Finding the pressure at which MgF2 (rutile) reaches a target lattice parameter a

To answer at which pressure the lattice parameter a of MgF2 (rutile) reaches 4.49 Å within 0.01 Å, runs with PBEsol in Quantum ESPRESSO are carried out. Within this work, runs are possible at 0, 2.5, 5, 7.5 and 10 GPa and at no other settings.

With 0 GPa as the first setting, the result is 4.63 Å. It is known that pressure usually shortens the lattice parameters. With the present value too high, the next run therefore uses 2.5 GPa, which yields 4.59 Å. Since the last step did not go far enough, 5 GPa comes next, giving 4.55 Å. The direction was right but the step too small, so the run continues further at 7.5 GPa, which yields 4.52 Å. Drawing a straight line through the last two results puts the target at about 10.0 GPa, so the next run is at 10 GPa, the nearest setting available. It gives 4.49 Å. Here the tolerance is met, and the search stops after five runs in total.

All of the runs described so far are summarised below, in the sequence in which they were performed.

| pressure (GPa) | a (Å) |
|---|---|
| 0 | 4.63 |
| 2.5 | 4.59 |
| 5 | 4.55 |
| 7.5 | 4.52 |
| 10 | 4.49 |